Aim: the biaxial strain in the (001) plane that brings the density of ZrN (rock salt) to 7.51 g/cm³, within 0.01 g/cm³. Method: AM05 in VASP. My calculations are restricted to the settings -0.75, 0, +0.75 and +1.5 %, so I cannot evaluate any value in between.

My first calculation is at +1.5 %, with a result of 7.24 g/cm³. The last run left the value too low. Given that stretching a crystal usually lowers its density, the next setting should be +0.75 %. With it I get 7.33 g/cm³. The linear estimate from the last two runs is about -0.75 %. The closest setting is -0.75 %. It gives 7.51 g/cm³. With this the target is met, and I close the search after three runs.

Below, the runs described in this protocol are given in the order in which I made them.

| strain (%) | density (g/cm³) |
|---|---|
| 1.5 | 7.24 |
| 0.75 | 7.33 |
| -0.75 | 7.51 |